# Which of the crystals of space group R3m meets the maximum zone-centre phonon frequency without LO shift target

This search goes through 14 crystals of space group R3m, one at a time, until one shows a maximum zone-centre phonon frequency without LO shift of 1126.3 cm⁻¹ within 40.0 cm⁻¹. Method: PET-MAD-S 1.6 in UPET. Known volume per atom of the candidates, taken from earlier calculations:

| candidate | volume per atom (Å³) |
|---|---|
| Zn3Cd4Te6Se | 31.35 |
| Sc2Al2BN5 | 11.19 |
| Ga5As4P | 22.28 |
| Al4GaSbAs4 | 24.05 |
| Ti2MoSi2C5 | 11.95 |
| Al2SbP | 24.80 |
| Zn5Cd2Te7 | 30.34 |
| Al2Ga2InP5 | 21.41 |
| Hf2Nb2VC5 | 11.27 |
| WSiSn2O8 | 26.28 |
| SrHfBiSb | 31.01 |
| CdCu4S5 | 18.63 |
| Al7Sb5As2 | 27.60 |
| Si3Ge5Pb2 | 25.37 |

Among crystals of space group R3m, a larger volume per atom has mostly gone with a lower maximum zone-centre phonon frequency without LO shift in earlier results, so that guides which candidate to try.

Starting with SrHfBiSb: 147.0 cm⁻¹. That is below the target, so the next candidate should have a smaller volume per atom: Sc2Al2BN5, whose volume per atom is 11.19 Å³. It gives 1101.2 cm⁻¹. That matches the target of 1126.3 cm⁻¹ within the tolerance. Search done after two runs.